For Al2GaAsP2 (P3m1), we look for the biaxial strain in the (0001) plane at which the density equals 3.24 g/cm³ to within 0.01 g/cm³. Each run uses PET-MAD-S 1.6 in UPET. Only the settings 0, +1, +2 and +3 % can be computed, and the search is restricted to them.

The first run, at 0 %, gives 3.40 g/cm³. The current result is too high, and stretching a crystal usually lowers its density. The search accordingly continues with +2 % and obtains 3.29 g/cm³.

From the last two runs, a linear estimate gives +2.9 %. At +3 %, the closest available setting, the result is 3.24 g/cm³. The result is close enough to 3.24 g/cm³, and no further runs are needed.